Data for K2PdCl4 (P4/mmm): mean nearest-neighbour distance against biaxial strain in the (001) plane

At which biaxial strain in the (001) plane does the mean nearest-neighbour distance of K2PdCl4 (P4/mmm) reach 2.5698 Å, within 0.0007 Å? This is determined by calculations with SCAN in VASP. No settings other than -0.75, 0, +0.75 and +1.5 % were considered in the calculations.

First, a run at 0 % is performed, giving 2.5682 Å. The next run used +1.5 %, which gave 2.5753 Å. This setting was chosen on the side indicated by physics, since stretching a crystal usually moves its atoms apart and the preceding value was too low. The target is enclosed by the runs at 0 % and +1.5 %. The intermediate setting +0.75 % is therefore used, and 2.5717 Å is obtained. Between the neighbouring settings 0 % and +0.75 % the result passes through the target 2.5698 Å, but neither setting gives a value within the tolerance. A straight line through the two results meets the target at about +0.34 %. The closer setting is 0 %, with 2.5682 Å.